### Finding a crystal with a wanted volume per atom among crystals of the NiAs type that contain sulfur

The question is which of 11 crystals of the NiAs type that contain sulfur reaches a volume per atom of 17.038 Å³, with a tolerance of 0.400 Å³. PBE calculations in VASP test one candidate at a time.

The known mean atomic masses of the candidates are listed below.

| candidate | mean atomic mass (u) |
|---|---|
| PbS | 120 |
| TiS | 40 |
| CuS | 48 |
| NiS | 45 |
| ZrS | 62 |
| GeS | 52 |
| ZnS | 49 |
| ErS | 100 |
| CdS | 72 |
| NaS | 28 |
| VS | 42 |

Earlier results for crystals of the NiAs type that contain sulfur show that those with a higher mean atomic mass mostly have a larger volume per atom, and this guides the choice.

The first calculation, for ErS, gives 22.322 Å³. Since the value is too high, CdS follows, with its lower mean atomic mass of 72 u. The result is 21.142 Å³. Too high, so the search moves to a lower mean atomic mass. CuS, at 48 u, gives 14.961 Å³. By a straight line through the last two results, the target lies at a mean atomic mass of roughly 56 u. Next is GeS (52 u), with a result of 20.664 Å³. The result is too high. Next is ZnS, whose mean atomic mass is lower at 49 u, and it gives 16.825 Å³. This crystal is the one that was looked for, so the search ends here.